Our search covers 10 crystals that contain molybdenum. The target is a density of 7.77 g/cm³ with a tolerance of 0.07 g/cm³. Each step is one calculation with optB88-vdW in CP2K. The mean atomic mass is already known for every candidate. It is listed below.

<table>
<tr><th>candidate</th><th>mean atomic mass (u)</th></tr>
<tr><td>Ti2Mo2Si5Ge3 (Amm2)</td><td>54</td></tr>
<tr><td>TiMo2Se6 (P-3m1)</td><td>79</td></tr>
<tr><td>Ta4MoS8 (P-3m1)</td><td>83</td></tr>
<tr><td>NbMoTeSe3 (P3m1)</td><td>92</td></tr>
<tr><td>ReMo3Te8 (Pmm2)</td><td>125</td></tr>
<tr><td>ReMoSe4 (Cm)</td><td>100</td></tr>
<tr><td>MoSi2 (I4/mmm)</td><td>51</td></tr>
<tr><td>NbMoSe4 (Cm)</td><td>84</td></tr>
<tr><td>HfMoN2 (P-6m2)</td><td>76</td></tr>
<tr><td>TiReMo2S8 (Imm2)</td><td>57</td></tr>
</table>

Among crystals that contain molybdenum, a higher mean atomic mass has mostly gone with a higher density in earlier results. This helps us decide which candidate to try. The search opens with NbMoSe4, whose density turns out to be 6.33 g/cm³. The result falls short of the target. So we look for a higher mean atomic mass and take ReMoSe4, with 100 u. Its result is 7.76 g/cm³. This crystal meets the target of 7.77 g/cm³. The search took two runs.